The question addressed here is which pressure gives LuGaSn (Imma) a density of states near the Fermi level of 0.515 states/eV per atom, to within 0.003 states/eV per atom. Runs are carried out with PBE in VASP 6.6.1. It should be borne in mind that the workflow permits runs at 0, 1.5, 3 and 4.5 GPa alone.

The search begins at 0 GPa, where the value is 0.520 states/eV per atom.

Next is 1.5 GPa, which gives 0.505 states/eV per atom. It was chosen because the first run, at an extreme of the range, gave a value above the target, so only one side of the range was left to search. No setting meets the tolerance. The target of 0.515 states/eV per atom lies between the results for the neighbouring settings 0 GPa and 1.5 GPa, but neither is close enough. The nearer is 0 GPa, at 0.520 states/eV per atom. A straight line between the two results reaches the target at about 0.5 GPa.